# Searching crystals that contain oxygen for a target Debye temperature

We screen 8 crystals that contain oxygen for a Debye temperature of 523.5 K, with a tolerance of 20.0 K. Each calculation uses PBEsol in VASP and treats a single candidate.

For each candidate, the volume per atom is known from previous calculations. These values are shown below.

| candidate | volume per atom (Å³) |
|---|---|
| Ca3PbO (Pm-3m) | 22.2 |
| AlAsO4 (I-4) | 16.5 |
| RbBrO3 (R3m) | 17.6 |
| Al2Cu2S3O (Pm) | 14.9 |
| Mg4ZnO5 (I4/mmm) | 9.4 |
| HfGe3O8 (Immm) | 10.2 |
| NaLiAl2O4 (C2/m) | 8.9 |
| V2Cd2O7 (Fd-3m) | 11.1 |

Previous results on crystals that contain oxygen indicate that the Debye temperature is mostly lower where the volume per atom is larger. The search relies on this trend. We start with AlAsO4, which gives 323.2 K. The result undershoots. A smaller volume per atom should help, so we take V2Cd2O7 (11.1 Å³). It returns 579.7 K. This exceeds the target. The next candidate has a larger volume per atom. We choose Al2Cu2S3O, with 14.9 Å³, which yields 405.3 K. A total of three runs did not yield the wanted crystal. The search rule, together with these results, points to a volume per atom between 11.1 Å³ and 14.9 Å³. None of the untried candidates has a volume per atom within these bounds. The result closest to the target was that of V2Cd2O7, at 579.7 K.